We now seek, among 13 crystals that contain nitrogen, a crystal with a band gap of 1.416 eV, allowing 0.100 eV. The band gap is obtained with HSE06@PBE in GPAW for one candidate after another. The geometry of each crystal comes from an earlier relaxation with PBEsol, which is a different method from the one used here.

What we know in advance is the mean atomic mass of each candidate, shown in the table below.

```
candidate,structure,mean atomic mass (u)
Y2I2NCl,P-4m2,80.2
CdGeN2,R-3m,53.3
AlGaInB5N8,Pm,23.6
AgPN2,I-42d,41.7
Al2BAsN4,Cm,24.5
Hf5GeN8,F-43m,76.9
KN3,R-3m,20.3
AlIn3N4,P3m1,53.4
YInN2,P-3m1,57.9
YInN2,C2/m,57.9
Sr3PN,Pm-3m,61.6
SrBe2N2,I4/mcm,26.7
Al3InN4,Pmn2_1,31.5
```

Earlier results for crystals that contain nitrogen show that those with a higher mean atomic mass mostly have a smaller band gap. This guides the choice of the next candidate.

1. For Al2BAsN4, the first candidate, the calculation gives a band gap of 1.631 eV.
2. The result lies above the target. We therefore turn to a crystal with a higher mean atomic mass, namely SrBe2N2 (26.7 u), and obtain 3.296 eV.
3. Against expectation, SrBe2N2 ends up further from the target. The mean atomic mass is a guide, not a law, and the search continues. To bring the value down, we move to a higher mean atomic mass and take YInN2 (P-3m1), at 57.9 u. The calculation gives 1.909 eV.
4. Too high. Following the rule of thumb, we choose Sr3PN, whose mean atomic mass of 61.6 u is higher, and find 1.510 eV.

Its result lies within the tolerance of the target, so this is the crystal sought, found after four runs.